## A crystal with a set density, sought among crystals of space group Pa-3

The task is to find, among 8 crystals of space group Pa-3, a crystal whose density is 4.67 g/cm³, with a tolerance of 0.10 g/cm³. Each candidate is calculated in turn using LDA in GPAW. As a guide, the table below shows the mean atomic mass of each candidate, known beforehand.

| candidate | mean atomic mass (u) |
|---|---|
| MnSe2 | 71.0 |
| CuS2 | 42.6 |
| SiSe2 | 62.0 |
| RuS2 | 55.1 |
| SiO2 | 20.0 |
| SnO2 | 50.2 |
| AlN | 20.5 |
| WS2 | 82.7 |

Since earlier results for crystals of space group Pa-3 show the density mostly to be higher when the mean atomic mass is higher, the candidates are chosen with this in mind.

First, AlN is calculated, giving 3.47 g/cm³. Since the value falls short of the target, the next candidate should have a higher mean atomic mass. This is CuS2, at 42.6 u, which yields 4.68 g/cm³. This is the crystal that was sought, so the search stops after two runs.